### Finding the pressure that gives MgSiN2 (I-42d) the desired density

This section follows a search for the pressure that brings the density of MgSiN2 (I-42d) to 3.14 g/cm³, with a tolerance of 0.01 g/cm³, based on PBE runs in VASP. Runs are available at 0, 2.5, 5 and 7.5 GPa and at no other settings, which means the setting in question can only be one of these.

Starting at 0 GPa, the calculation gives 3.09 g/cm³. It is known that pressure raises the density. With the current value too low, this pointed the search toward 5 GPa, and the run there gave 3.18 g/cm³. A straight line through the last two runs reaches the target at about 2.8 GPa, so the nearest available setting, 2.5 GPa, is taken next and gives 3.14 g/cm³. This lies within the tolerance, so the search ends here after three runs.